Calculations with PBE in VASP are used to find the pressure at which the mean nearest-neighbour distance of Ca2CuSbO4 (P4/mmm) comes to 2.1389 Å, to within 0.0040 Å. Calculations are available only at 0, 5, 10, 15 and 20 GPa.

A first calculation at 5 GPa yields 2.1744 Å.

Because pressure usually brings the atoms closer together, a value that is too high points to 10 GPa as the next setting. This run gives 2.1546 Å.

On a linear estimate from the last two points, the target would be met at about 14.0 GPa. A run at 15 GPa, the nearest setting available, gives 2.1373 Å.

The value is thus close enough to the target of 2.1389 Å, and the search concludes.

A complete list of the runs, in the order in which they were made, is given in the table below.

| pressure (GPa) | mean nearest-neighbour distance (Å) |
|---|---|
| 5 | 2.1744 |
| 10 | 2.1546 |
| 15 | 2.1373 |